We asked at which biaxial strain in its plane the ionisation energy of GeSnSe2 (single layer) reaches 4.859 eV, to within 0.040 eV, and answered this with LDA calculations in GPAW 26.7.0. The setting can take only the values 0, +1.5, +3 and +4.5 %, and no other values were available for the calculations.

Starting at 0 %, we obtain 4.786 eV.

Because the first run was made at an extreme setting and its value came out too low, the search can move in one direction only. With +1.5 %, the result is 4.991 eV.

The target of 4.859 eV lies between the results for the neighbouring settings 0 % and +1.5 %, but neither result is within the tolerance. The closest is 0 %, with 4.786 eV. A straight line between the two results reaches the target at about +0.5 %.